The runs below search for the strain along [11-20] under uniaxial stress that gives HgS (P6_3mc) a uniaxial stress of 1.3 GPa, allowing 0.1 GPa either way. They were done with Stillinger-Weber in LAMMPS 22 Jul 2025. The settings covered by the runs are -2, -1, +1 and +2 %. No other settings can be checked with this data.

The first run, at +1 %, gives 0.7 GPa. So far the value is too low. It is known that more stretching needs more tensile stress. This points to +2 % as the next setting, and the run there gives 1.3 GPa. That lies close enough to the target of 1.3 GPa, so no further runs are needed.